ZnNiSn2 (P-3m1): maximum zone-centre phonon frequency without LO shift against pressure

The task is to determine the pressure that brings the maximum zone-centre phonon frequency without LO shift of ZnNiSn2 (P-3m1) to 264 cm⁻¹, allowing a deviation of 2 cm⁻¹. Each run is a PBEsol calculation in VASP. Consider only 0, 2.5, 5 and 7.5 GPa, since runs at any other setting are not possible here.

The first run, at 0 GPa, gives 235 cm⁻¹. The first value is too low, and it was obtained at an end of the range. Only one direction is left. Setting 5 GPa gives 264 cm⁻¹. The tolerance is satisfied, and the search is complete.